## How I found the share of La replaced by Ce for a chosen volume per atom in LaIr3 (R-3m)

At what share of La replaced by Ce does LaIr3 (R-3m) reach a volume per atom of 18.119 Å³, within 0.040 Å³? I worked it out with r2SCAN calculations in VASP 6.6.1. My runs are limited to 0, 33.3, 66.7 and 100 %, with nothing in between.

My first run was at 100 %, which gives 17.841 Å³. A run at one limit of the range gave a value that is too low. The search can only move inward from there. Next comes 33.3 %, with a result of 18.320 Å³. The straight line through the last two results hits the target around 61 %. The closest setting is 66.7 %, and that gives 18.097 Å³. Since this is within the tolerance, I ended the search here.